This entry records the search for the biaxial strain in the (001) plane at which the strain normal to the plane of Ti2CuS4 (spinel) reaches 1.484 %, within 0.200 %. Each run is a PBE calculation performed in VASP 6.6.1. Calculations are available only at the following settings: -2, -1, +1 and +2 %.

At +2 %, the initial calculation yields -2.200 %. So far the result is too low. It is known that a crystal that is stretched in a plane usually gets thinner across it. The search therefore moves to -1 %, which yields 1.069 %. Since the value approached the target without reaching it, the next setting, -2 %, lies further in the same direction. The result is 2.124 %. The target of 1.484 % is not reached within the tolerance at any available setting. It falls between the values obtained at -2 % and -1 %, which are neighbours in the list of settings. The setting -1 % gives the nearest value, 1.069 %, and linear interpolation suggests about -1.4 % for the target.